The question is at which share of N replaced by C the lattice parameter a of ZrN (NiAs type) reaches 3.255 Å, within 0.005 Å. Calculations with MACE-MPA-0 in MACE 0.3.16 answer it. Runs are available only at 0, 33.3, 66.7, 83.3 and 100 %.

Run one is at 83.3 % and gives 3.281 Å. This is too high. One run does not show which way to go, so a second run is made at 66.7 %. It gives 3.257 Å. The value 3.257 Å at 66.7 % lies within the tolerance. The target of 3.255 Å is reached.